A volume per atom of 17.1 Å³, within 0.4 Å³, is wanted from one of 9 crystals of the NiAs type. Calculations with r2SCAN in GPAW test the candidates one after another. We already have the mean atomic mass for all candidates. The table lists it.

```
candidate  mean atomic mass (u)
SbS                       76.91
SrO                       51.81
InTe                     121.21
CoP                       44.95
MoP                       63.46
NiTe                      93.15
LiBr                      43.42
LiBi                     107.96
ZrSi                      59.65
```

Earlier results for crystals of the NiAs type link the two properties: a higher mean atomic mass usually means a larger volume per atom. We use this to choose.

SbS is tried first. Its volume per atom is 22.6 Å³. We need to come down, so we choose SrO, whose mean atomic mass is lower, at 51.81 u. This gives 17.0 Å³. The target was 17.1 Å³, and this crystal meets it. We stop after two runs.